Using the unnamed code with PBEsol, we change the share of Te replaced by Se for GeTe (R3m) until its longitudinal speed of sound lies within 0.05 km/s of 3.96 km/s. Only 0, 25, 50, 75 and 100 % are available as settings for the runs.

The run at 25 % comes first and returns 3.73 km/s. That is too low, and one run does not show which way to go, so a second run follows at 50 %: 3.76 km/s.

The change helped but was not enough. At 100 %, further along, the result is 4.10 km/s. From a straight line through the last two points, the target lies at about 79 %. At 75 %, the nearest available setting, the run gives 3.86 km/s. Neither 75 % nor 100 %, two neighbouring settings, gives a result within the tolerance, although 3.96 km/s lies between their results. 75 % comes closest with 3.86 km/s. The interpolated setting is about 85 %.